### Looking through crystals that contain silver for the required minimum direct gap

Among 14 crystals that contain silver, I am looking for one with a minimum direct gap of 3.592 eV, within 0.090 eV. I calculate the minimum direct gap one candidate at a time with mBJ in VASP. The crystal structures used here had already been relaxed with PBE before I ran these calculations.

The mean atomic mass of each candidate is already known and is listed below.

```
candidate    structure  mean atomic mass (u)
LuAgF4            R-3m                 59.81
AgBiSe2           R-3m                118.70
NbAgWO6             R3                 53.40
Ag3SI               R3                 96.51
ScAgF4            R-3m                 38.14
AgReO4          I4_1/a                 59.68
YAgO2             R-3m                 57.19
Ag3AsSe3           R3c                 90.78
Cs3KAg2Bi2          Pm                133.94
AgBiS2            R-3m                 95.24
AgGaS2             R3m                 60.43
Li6AgBiO6         R-3m                 32.46
CuAgHgI4          P222                125.66
Al2Ag2TeSe3         C2                 79.28
```

Earlier results for crystals that contain silver indicate that the minimum direct gap tends to be smaller when the mean atomic mass is higher, so I chose candidates with this in mind. The first candidate is AgBiS2, with a minimum direct gap of 1.826 eV. The value is too low. So the next pick is ScAgF4, whose mean atomic mass is lower, at 38.14 u. It gives 3.506 eV. This crystal meets the target of 3.592 eV, and I stopped the search here.